Question: which of 10 films that contain indium has a band gap of 0.90 eV, within 0.04 eV? The band gap is calculated with PBE in VASP, one candidate at a time.

For each candidate, the mean nearest-neighbour distance from earlier calculations is as follows.

```
candidate          crystal structure                     film  mean nearest-neighbour distance (Å)
In5SbAs2P2(100)                 Imm2                    6.6 Å                                 2.63
Ga2In3As5(100)                 I-4m2                    8.5 Å                                 2.57
InN(001)                   rock salt                    9.4 Å                                 2.33
Li5Ga6In4Ru5(110)                  –  11 Å, In at the surface                                 2.60
YScIn2N4(010)                   C2/m                    5.0 Å                                 2.23
Ga4InSb5(11-20)                  R3m                    8.9 Å                                 2.70
In2Ag(101)                    I4/mcm                    4.5 Å                                 2.91
La2InCu2(101)                 P4/mbm                    3.5 Å                                 2.75
InCu3O2(100)                      P2                    4.6 Å                                 1.92
Al3GaIn2N6(10-10)               P31m                    9.9 Å                                 1.92
```

In earlier results for films that contain indium, mean nearest-neighbour distance and band gap mostly move in opposite directions, with a larger mean nearest-neighbour distance corresponding to a smaller band gap. Candidates are chosen accordingly.

1. The first candidate is YScIn2N4(010). Its band gap comes out as 0.00 eV.
2. Since the result falls short of the target, the search turns to InCu3O2(100), whose mean nearest-neighbour distance is smaller, at 1.92 Å. Its result is 0.88 eV.

This is within the tolerance of the target, so this crystal is the one sought.